Calculations with GFN1-xTB in tblite were used to establish at which strain along [010] under uniaxial stress the volume per atom of AlGa2As3 (Imm2) comes to 23.281 Å³, with a tolerance of 0.010 Å³. Only the settings -0.8, 0, +0.8 and +1.6 % can be used for the runs.

At 0 %, the first calculation yielded 23.204 Å³.

It is known that stretching a crystal usually gives it more volume. Because the current value is too low, +1.6 % was chosen next, and it yielded 23.367 Å³.

A straight line through the last two runs reaches the target at about +0.76 %. The nearest available setting, +0.8 %, gave 23.284 Å³.

This lies within the tolerance, and the search was completed.